# Search over the thickness of a hydrogen-capped film with (110) faces for a desired minimum direct gap of SiGe (zinc blende)

For SiGe (zinc blende), the aim is a minimum direct gap of 1.52 eV within 0.04 eV. The thickness of a hydrogen-capped film with (110) faces is varied, and each setting is calculated with HSE06@PBE in GPAW. These calculations start from structures that had previously been relaxed with PBEsol. The calculations are restricted to the following settings: 3.9, 9.8, 15.7 and 21.5 Å.

The first run, at 3.9 Å, gives 2.93 eV. The starting setting was at one end of the range, and the value it produced is too high. This leaves only settings on one side to try. We therefore continue with 15.7 Å, which yields 1.53 eV. The search is therefore complete after two runs.